**A target bulk modulus among crystals that contain platinum**

Problem: which of 10 crystals that contain platinum has a bulk modulus of 41 GPa, within 1 GPa? The bulk modulus is calculated with PBE+D3(BJ) in VASP, one candidate at a time. The following table lists the formation energy of each candidate, known from earlier calculations.

| candidate | formation energy (eV/atom) |
|---|---|
| Pt4SeS7 (P3m1) | -0.450 |
| Pt3Se4S2 (C2/m) | -0.400 |
| PtSe2 (Pa-3) | -0.217 |
| ZrPtSe2S2 (Pm) | -0.888 |
| PtSnS4 (P3m1) | -0.477 |
| ZrPtSn2Se8 (P2/m) | -0.552 |
| PtAsBr (P3m1) | -0.326 |
| ZrPtSe4 (P2/m) | -0.758 |
| HfPtSe3S (P3m1) | -0.930 |
| PtPb2 (I4/mmm) | -0.076 |

In earlier results for crystals that contain platinum, the formation energy and the bulk modulus mostly rise together: a higher formation energy, a higher bulk modulus. This trend guides the search among the candidates. We start with PtSe2. The result is 124 GPa. Too high, so a lower formation energy is chosen: HfPtSe3S, at -0.930 eV/atom. Result: 41 GPa. The result is within the tolerance, so this is the crystal that was looked for.